**Which biaxial strain in the (001) plane brings the strain normal to the plane of TiRu2W (P4/mmm) to its target value**

The question for this part of the work was at what biaxial strain in the (001) plane the strain normal to the plane of TiRu2W (P4/mmm) comes to -3.76 %, within 0.40 %. We answered it with PET-OMAD-S calculations in UPET. Our runs are restricted to -3, -1.5, +1.5 and +3 %, which means any answer must come from among these points.

A first run at -3 % yielded 3.81 %.

The value obtained so far was too high, and since a crystal that is stretched in a plane usually gets thinner across it, the search moved to +1.5 %, which gave -1.77 %.

The last two runs, joined by a straight line, point to about +3.1 %. At +3 %, the nearest setting we could use, the calculation gave -3.66 %.

That is close enough to the target of -3.76 %, and no further runs were needed.